Using PBEsol in VASP 6.6.1, we look for the biaxial strain in the (001) plane at which the mean nearest-neighbour distance of ZrHf3O8 (P1) equals 2.069 Å to within 0.001 Å. Only the settings 0, +0.5, +1 and +1.5 % can be computed, and the search is restricted to these values.

The search begins at 0 %, with a result of 2.057 Å. The result so far is too low, and stretching a crystal usually moves its atoms apart. On that basis the search continues with +0.5 %, which returns 2.062 Å. The last two points, joined by a straight line, suggest about +1.20 %. We take the nearest available setting, +1 %, which gives 2.067 Å. We moved in the right direction, but not far enough. The next run is at +1.5 %, further on, and gives 2.072 Å. Neither +1 % nor +1.5 % gives a result within the tolerance, although the target of 2.069 Å lies between them and they are adjacent among the available settings. The closer of the two is +1 %, with 2.067 Å. Drawing a straight line between their results gives an estimate of about +1.20 % for the target.